Screening of films that contain chlorine for a target electron affinity

The question addressed was which of 9 films that contain chlorine attains an electron affinity of 3.73 eV, within 0.04 eV. The electron affinity was calculated successively for single candidates, using PBEsol with GPAW 26.7.0. For each candidate, the mean nearest-neighbour distance was determined in earlier calculations. These values are listed in the following table.

\begin{tabular}{lrrr}
\hline
candidate & crystal structure & film & mean nearest-neighbour distance (Å) \\
\hline
RbGeCl3(100) & P2\_1/m & 5.5 Å & 2.5093 \\
K5Br2Cl3(100) & Immm & 6.7 Å & 3.0877 \\
BaClF(100) & P4/nmm & 4.3 Å & 2.6946 \\
Li4PCl(11-20) & R-3m & 4.2 Å & 2.3500 \\
Ba2PCl(11-20) & R-3m & 9.2 Å & 3.0435 \\
KTlCl2(10-10) & P-3m1 & 11.2 Å & 3.0230 \\
CsCl(001) & rock salt & 10.3 Å & 3.4211 \\
CuCl(10-10) & wurtzite & 6.4 Å & 2.2238 \\
KNa2Cl3(010) & Immm & 11.8 Å & 2.8373 \\
\hline
\end{tabular}

In earlier results for films that contain chlorine, candidates with a larger mean nearest-neighbour distance mostly showed a smaller electron affinity. The search is directed accordingly.

The calculations began with BaClF(100), whose electron affinity came out as 1.63 eV. Since the last result was too low, a candidate with a smaller mean nearest-neighbour distance was taken. For CuCl(10-10) (2.2238 Å), 3.74 eV was obtained. This crystal meets the tolerance and is recorded as the result of the search, which required two runs.